Here is how I searched 11 crystals that contain selenium for a maximum zone-centre phonon frequency without LO shift of 391.9 cm⁻¹, within 8.0 cm⁻¹. The runs used BEEF-vdW in VASP, one candidate at a time.

The table lists the mean nearest-neighbour distance of every candidate. These values come from earlier calculations.

\begin{tabular}{lr}
\hline
candidate & mean nearest-neighbour distance (Å) \\
\hline
Sb2SeO2 (I4/mmm) & 2.4717 \\
AlGaIn2Se4 (I-42m) & 2.6389 \\
TiSe (WC type) & 2.6135 \\
Bi2SeO2 (I4/mmm) & 2.5525 \\
TiZnCu2Se2S2 (Fmm2) & 2.3545 \\
VSe (WC type) & 2.5271 \\
P2SeO2 (I4/mmm) & 2.2198 \\
As2SeO2 (I4/mmm) & 2.3279 \\
HfSe (WC type) & 2.7331 \\
Mg2AlAgSe4 (I-42m) & 2.5048 \\
Zr3Te5Se (R3) & 2.8273 \\
\hline
\end{tabular}

The choice follows a trend seen for crystals that contain selenium: where the mean nearest-neighbour distance is larger, the maximum zone-centre phonon frequency without LO shift is mostly lower. First up was Zr3Te5Se. The result was 213.3 cm⁻¹. The value was too low, so the next candidate needed a smaller mean nearest-neighbour distance. Sb2SeO2 has 2.4717 Å. Its result was 396.5 cm⁻¹. That matches 391.9 cm⁻¹ within the tolerance. This is the one. It took two runs.